This report tracks a search among 11 crystals of three elements for a density of 9.153 g/cm³ within 0.200 g/cm³, using MACE-MPA-0 in MACE 0.3.16, one candidate per run.

Known mean atomic masses of the candidates:

```json
[
  {"candidate": "Hf4CN3 (Cmmm)", "mean atomic mass (u)": 96.0},
  {"candidate": "ScSn3N4 (Pm-3m)", "mean atomic mass (u)": 57.1},
  {"candidate": "ZnNiSb (half-Heusler)", "mean atomic mass (u)": 81.9},
  {"candidate": "ZrSn3O8 (P2)", "mean atomic mass (u)": 47.9},
  {"candidate": "TiBiO3 (cubic perovskite)", "mean atomic mass (u)": 61.0},
  {"candidate": "ZrSeO (I-4m2)", "mean atomic mass (u)": 62.1},
  {"candidate": "MoSiGe (I4mm)", "mean atomic mass (u)": 65.6},
  {"candidate": "Lu3YO6 (Cm)", "mean atomic mass (u)": 71.0},
  {"candidate": "SiGe3C4 (P-43m)", "mean atomic mass (u)": 36.8},
  {"candidate": "YCo4B (P6/mmm)", "mean atomic mass (u)": 55.9},
  {"candidate": "FeCu2Mo (Pmmm)", "mean atomic mass (u)": 69.7}
]
```

For crystals of three elements, earlier results link a higher mean atomic mass mostly to a higher density. The next candidate is chosen accordingly. Run 1, ScSn3N4: 6.785 g/cm³. The value falls short, so we choose a higher mean atomic mass. Lu3YO6, with 71.0 u, gives 9.076 g/cm³. Lu3YO6 meets the target with 9.076 g/cm³, after two runs.